This section searches 15 crystals that contain carbon for one with an elastic constant C11 of 490.62 GPa to within 20.00 GPa, calculating the elastic constant C11 of each candidate in turn with PBE in GPAW. Table: formation energy of the candidates, from earlier calculations.

| candidate | structure | formation energy (eV/atom) |
|---|---|---|
| HfTa2C3 | P-3m1 | -0.79 |
| Ge3C | P6_3mc | 0.56 |
| TaC | rock salt | -0.65 |
| Ta3MoC4 | Pm-3m | -0.46 |
| Hf4C3N | Pm-3m | -1.22 |
| GeC | zinc blende | 0.38 |
| Na4Mg2CS2 | P4/mmm | -0.17 |
| VGaC2 | P6_3mc | 0.42 |
| SiC | P6_3mc | -0.25 |
| NbAlC2 | P6_3mc | 0.04 |
| Hf2TiC3 | P-3m1 | -0.91 |
| Ge5C3 | P-43m | 0.60 |
| Ta4C3N | Pm-3m | -0.71 |
| TaNbC | P3m1 | -0.61 |
| TiMoC | P3m1 | -0.49 |

Among crystals that contain carbon, a higher formation energy mostly goes with a lower elastic constant C11, according to earlier results. The choice of the next candidate follows this trend. First, Ta3MoC4 is calculated, giving 729.72 GPa. The value is above the target. The next candidate, NbAlC2, has a higher formation energy (0.04 eV/atom) and gives 263.29 GPa. From the last two results, a linear estimate places the target at a formation energy of about -0.20 eV/atom. The candidate nearest to this is Na4Mg2CS2, with a formation energy of -0.17 eV/atom. It gives 72.80 GPa. The rule fails for Na4Mg2CS2, whose result is further from the target. The formation energy is not all that counts. Since the result falls short of the target, the search turns to SiC, whose formation energy is lower, at -0.25 eV/atom. Its result is 482.73 GPa. This is within the tolerance of the target, so this crystal is the one sought.